At which pressure does the lattice parameter a of MgAlGaO4 (R3m) come to 3.1452 Å, within 0.0020 Å? This is determined with PET-OMat-S in UPET. Calculations are available only at 0, 3, 6 and 9 GPa.

Starting at 0 GPa, the result is 3.1749 Å.

Because pressure usually shortens the lattice parameters, a value that is too high calls for 6 GPa. This gives 3.1439 Å.

The result matches the target of 3.1452 Å within tolerance, and no further runs are needed.

By interpolation, the value would be exactly 3.1452 Å at about 5.75 GPa.